The goal is a band gap of 1.946 eV for ZnTe (zinc blende), within 0.070 eV, by adjusting the share of Zn replaced by Be. The runs below were done with PBEsol in GPAW 26.7.0. The atomic positions and cell shapes were taken from a prior r2SCAN relaxation. Of all the settings one might want, only 0, 25, 50, 75 and 100 % can actually be computed.

At 25 % the result is 1.671 eV.

The value is below the target. With only one point the direction is unknown, so I tried 75 % next, which gives 1.980 eV.

That falls within the tolerance around the target, which ends the search.

For reference, interpolation between the runs puts exactly 1.946 eV at about 69.5 %.